# Point defects in crystals that contain ruthenium screened for a prescribed substitution energy

The aim is to identify which of 10 point defects in crystals that contain ruthenium has a substitution energy of 1.2 eV within 0.2 eV. Candidates are calculated one after another with r2SCAN in the unnamed plane-wave code. For each candidate, the change in volume per atom obtained in earlier calculations is shown below.

```
candidate   crystal structure                      defect  change in volume (%)
RuP3                      P-1  Te-doped, cell of 48 atoms                 1.880
YRu2Si2                I4/mmm  Ca-doped, cell of 25 atoms                 0.379
NiIr2RuSi8               Cmmm  Ga-doped, cell of 24 atoms                 1.519
Mg2Ga3Ru                 R-3m  Al-doped, cell of 24 atoms                 0.031
Sr2RuO4                I4/mmm   P-doped, cell of 35 atoms                 3.431
LaCd2Ru2B              P4/mmm  Ag-doped, cell of 24 atoms                 1.241
VRu                 CsCl type   W-doped, cell of 32 atoms                 1.018
RuWO4                 P-42_1m   P-doped, cell of 24 atoms                 4.562
Ta4Ru3W                I4/mmm  Nb-doped, cell of 32 atoms                 0.027
Al4CuRu                P4/nmm  Pt-doped, cell of 24 atoms                 0.608
```

In earlier results for point defects in crystals that contain ruthenium, the substitution energy is mostly higher when the change in volume per atom is larger. The selection of candidates is based on this. The calculation of Nb-doped Ta4Ru3W is carried out first and gives 0.2 eV. A larger change in volume per atom is sought in the next candidate because the last result lies below the target. This leads to Pt-doped Al4CuRu, with 0.608 %, which gives -1.8 eV. Contrary to expectation, Pt-doped Al4CuRu gives a value further from the target. This indicates that the change in volume per atom is not all that counts, and further candidates are considered. A larger change in volume per atom is sought in the next candidate because the last result lies below the target. This leads to P-doped Sr2RuO4, with 3.431 %, which gives 5.5 eV. Drawing a straight line through the last two points, the target should sit near a change in volume per atom of 1.768 %. Te-doped RuP3 is nearest among those left, with 1.880 %, and comes out at 3.1 eV. The last result exceeds the target. A candidate with a smaller change in volume per atom is therefore calculated: W-doped VRu (1.018 %), which yields 1.1 eV. With this result inside the tolerance, the crystal is identified as the one sought, after five runs.